**Screening crystals that contain thallium by formation energy**

Among 12 crystals that contain thallium, we look for a formation energy of -0.344 eV/atom within 0.020 eV/atom, computing each candidate with PBE+D3(BJ) in VASP.

The candidates and their known mean atomic mass are:

```
candidate                   mean atomic mass (u)
Tl2GePbTe2 (R3m)                             157
Ga2Tl2TeSe3 (R3m)                            114
GaTlS2 (P3m1)                                 85
AlGaTl2Se3S (P3m1)                            97
Tl8TeSe4S3 (P3m1)                            136
Ga2Tl2TeSe3 (P3m1)                           114
Tl4TeSeC2 (R3m)                              131
Al5GaTl6Se9S3 (P31m)                          93
CsTlBr3 (cubic perovskite)                   115
InTlAs2 (P-4m2)                              117
Al2Ga4Tl6Se9S3 (Cm)                           99
AlTlAsP (P3m1)                                84
```

Among crystals that contain thallium, a higher mean atomic mass mostly goes with a higher formation energy, according to earlier results. We use this to pick the next candidate. The search opens with Al5GaTl6Se9S3. Its formation energy is -0.369 eV/atom. This is too low, so we take a crystal with a higher mean atomic mass next: AlGaTl2Se3S, whose mean atomic mass is 97 u. It gives -0.355 eV/atom. This crystal matches the target of -0.344 eV/atom, and the search stops after two runs.